### Search over biaxial strain in the (100) plane for a chosen in-plane stress of SnPbTeSe (P2_1/m)

Aim of these runs: find the biaxial strain in the (100) plane at which the in-plane stress of SnPbTeSe (P2_1/m) comes to −2.8 GPa within 0.2 GPa. Method: LDA, program: CP2K 2026.2. The settings available to me are -2.4, -1.2, +1.2 and +2.4 %, and no others.

Run 1, at +2.4 %, gives 2.1 GPa. The last result is too high, and more stretching needs more tensile stress. I therefore chose −1.2 % as the next setting. Result: −1.3 GPa. A straight line through the last two runs reaches the target at about −2.8 %. The nearest available setting is −2.4 %, which gives −2.8 GPa. The result matches the target of −2.8 GPa closely enough, so I end the search.

Table of all runs so far, in the order made:

| strain (%) | in-plane stress (GPa) |
|---|---|
| 2.4 | 2.1 |
| −1.2 | −1.3 |
| −2.4 | −2.8 |